## C (diamond): finding the thickness of a hydrogen-capped film with (111) faces that gives a target band gap

Using r2SCAN in VASP, we searched for the thickness of a hydrogen-capped film with (111) faces at which C (diamond) has a band gap of 3.022 eV, within 0.020 eV. Only 4.1, 10.3, 16.5 and 22.6 Å are available as settings for the runs.

We started at 10.3 Å. This gives 3.200 eV. Too high. The next run, at 4.1 Å, shows which way to go: it gives 3.483 eV. Since the result moved away from the target, we tried 16.5 Å instead. It gives 3.023 eV. This meets the target within the tolerance. The search required three runs.